Goal: find the pressure at which Zr2SN2 (P-3m1) has an isotopically pure lattice thermal conductivity at 300 K of 19.2 W/(m K) (±0.3 W/(m K)). All runs used PBEsol in Quantum ESPRESSO. Runs are only available at 0, 2, 4 and 8 GPa.

A first run at 0 GPa gives 15.8 W/(m K). Since the starting run used an extreme setting and fell short, everything left lies on one side of it. 2 GPa is next and gives 17.5 W/(m K). The last two runs, joined by a straight line, put the target near 4.0 GPa. The closest available, 4 GPa, gives 19.2 W/(m K). That meets the target of 19.2 W/(m K) within the tolerance, so no further runs are needed.